At which biaxial strain in the (0001) plane does the minimum direct gap of Si3N4 (P31c) come to 4.862 eV, within 0.020 eV? Calculations with PBE, run in GPAW, are used to settle this. No runs can be made between the listed settings, which are -2.25, -1.5, -0.75 and 0 %.

At -1.5 %, the starting point, the result is 5.003 eV. The value lies above the target. Since one run alone does not reveal the direction, a second run is made at 0 %, which gives 4.720 eV. The linear estimate from the last two runs is about -0.75 %. Taking the nearest available setting, -0.75 %, the calculation gives 4.864 eV. The value is close enough to the target, and the workflow ends the search at this point.